Finding the strain along [1-100] under uniaxial stress that gives WSiC2 (R3m) a chosen mean nearest-neighbour distance

Using r2SCAN in VASP, we determine the strain along [1-100] under uniaxial stress at which WSiC2 (R3m) attains a mean nearest-neighbour distance of 1.9331 Å, to within 0.0004 Å. We compute this quantity only at -0.8, 0, +0.8 and +1.6 %.

The search begins at 0 %, which yields 1.9308 Å.

So far the value is too low. The known trend that stretching a crystal usually moves its atoms apart points toward +1.6 %, and the run there produces 1.9345 Å.

The straight line through the two most recent points crosses the target at roughly +0.99 %. Running at +0.8 %, as close as the settings allow, gives 1.9324 Å.

The neighbouring settings +0.8 % and +1.6 % bracket the target of 1.9331 Å, yet both results lie outside the tolerance. Setting +0.8 % comes closest at 1.9324 Å. Linear interpolation between the two places the target near +1.07 %.